Which of 8 crystals of two elements has a minimum direct gap of 3.35 eV, within 0.10 eV? The minimum direct gap is calculated with LDA+SOC in GPAW, one candidate at a time. The calculations start from structures already relaxed with r2SCAN+rVV10. The table gives the mean atomic mass, already known, for every candidate.

| candidate | structure | mean atomic mass (u) |
|---|---|---|
| PtO2 | CdI2 type | 75.7 |
| MoSe2 | P6_3/mmc | 84.6 |
| GeH4 | P2_12_12_1 | 15.3 |
| CdI2 | CdI2 type | 122.1 |
| MoTe2 | P6_3/mmc | 117.0 |
| BN | P6_3/mmc | 12.4 |
| PtS2 | CdI2 type | 86.4 |
| GeTe | Pnma | 100.1 |

Earlier results for crystals of two elements link mean atomic mass and minimum direct gap: where the mean atomic mass is higher, the minimum direct gap is mostly smaller. This rule guides the search.

Calculated first, GeTe gives a minimum direct gap of 0.36 eV. Since the value is too low, BN follows, with its lower mean atomic mass of 12.4 u. The result is 3.41 eV. This crystal is the one that was looked for, so the search ends here.